Matching a required band gap within crystals that contain cadmium

I ask which of 16 crystals that contain cadmium has a band gap of 1.24 eV, within 0.09 eV, and calculate the band gap for one candidate at a time with r2SCAN in GPAW. The table below gives the known mean atomic mass of all candidates.

| candidate | mean atomic mass (u) |
|---|---|
| MgCd3O4 (Amm2) | 53.2 |
| Mg3CdO4 (P-4m2) | 31.2 |
| CdAgAsS3 (Cc) | 65.2 |
| Mg3Zn2BeCd2S8 (Cmm2) | 43.4 |
| CdPb2SeS2 (I4/mmm) | 111.7 |
| ZnCdGe2As4 (I-4) | 77.8 |
| Zn2Cd4Se3S3 (P3m1) | 76.1 |
| LuCd (CsCl type) | 143.7 |
| Cd2SeS (Pmmn) | 84.0 |
| Cd2Sn2BiSb3 (C2) | 129.6 |
| ZrCdN2 (P3m1) | 57.9 |
| LiLaCdSbAs (Pmmm) | 91.0 |
| ZnCd3Se4 (Pm) | 89.8 |
| Cd3Pb (Cu3Au type) | 136.1 |
| In2CdTe4 (Ama2) | 121.8 |
| Mg2CdPb (F-43m) | 92.1 |

The choice is guided by a trend seen earlier for crystals that contain cadmium. Where the mean atomic mass is higher, the band gap is mostly smaller. Beginning with LiLaCdSbAs, I get 0.00 eV. The value falls short of the target. Next comes Mg3Zn2BeCd2S8, with a lower mean atomic mass of 43.4 u, and it gives 2.94 eV. On a straight line through the last two results the target lies at a mean atomic mass of about 70.9 u, so I go to Zn2Cd4Se3S3, which comes nearest among the rest at 76.1 u. It yields 1.22 eV. The search is complete after three runs, since this is the crystal sought.